To identify a crystal with a lattice parameter a of 8.43 Å (tolerance 0.09 Å) among 14 crystals with the spinel structure, PBE calculations were run in Quantum ESPRESSO for one candidate at a time.

The following table gives the mean atomic mass of each candidate, which was available beforehand.

```
candidate	mean atomic mass (u)
Mn2NiS4	42.40
Sc2ZnO4	31.33
ZnGa2O4	38.40
Sc2ZnSe4	67.31
Cr2CuSe4	69.06
FeAl2O4	24.83
Si2GeN4	26.40
NiRh2S4	56.11
ZnAl2O4	26.19
Ni2CuO4	34.99
Mg2ZrO4	29.12
Ga2CuO4	38.14
MnIn2O4	49.80
ZnIn2O4	51.29
```

Earlier results for crystals with the spinel structure showed that those with a higher mean atomic mass mostly had a larger lattice parameter a. This guided the choice of candidates.

The search began with Si2GeN4, which gave 7.95 Å. The next candidate, Ni2CuO4, was chosen for its higher mean atomic mass of 34.99 u, because the previous value was too low. It gave 8.20 Å. The straight line through the previous two results reached the target at a mean atomic mass of about 42.89 u. Among those left, Mn2NiS4 was nearest, at 42.40 u, and its result was 9.61 Å. A linear estimate from the two most recent results put the target near a mean atomic mass of 36.20 u. The closest remaining candidate was Ga2CuO4, with 38.14 u, which yielded 8.45 Å. This crystal was therefore the one sought, and the search ended.